### Strain along [001] under uniaxial stress as a means to set the volume per atom of NbCrN2 (P4/mmm)

The question is at which strain along [001] under uniaxial stress the volume per atom of NbCrN2 (P4/mmm) reaches 10.13 Å³, within 0.01 Å³. Calculations with MACE-MPA-0 in MACE 0.3.16 answer it. The available runs are limited to -0.8, 0, +0.8 and +1.6 %.

The search starts at +0.8 %. This gives 10.08 Å³. The result so far is too low. Since stretching a crystal usually gives it more volume, the next setting is +1.6 %. It gives 10.13 Å³. The target is met at +1.6 %, with 10.13 Å³. In total, two runs were made.